**Tuning the density of MgZn7O8 (P3m1) through the biaxial strain in the (0001) plane**

The goal is to find the biaxial strain in the (0001) plane at which the density of MgZn7O8 (P3m1) comes to 5.453 g/cm³, give or take 0.007 g/cm³. The tool for this is rigid-ion Morse, run in LAMMPS 22 Jul 2025. Runs were possible at a fixed set of values, namely -3, -2, -1 and 0 %.

The search begins at 0 %, which gives 5.419 g/cm³.

A known effect guides the next step: stretching a crystal usually lowers its density. The value so far is too low. So the search moves to −2 %. That run gives 5.504 g/cm³.

Drawing a straight line through the last two results points to about −0.8 %. The closest setting we can use is −1 %. It gives 5.457 g/cm³.

That counts as a match for 5.453 g/cm³. The search stops after three runs.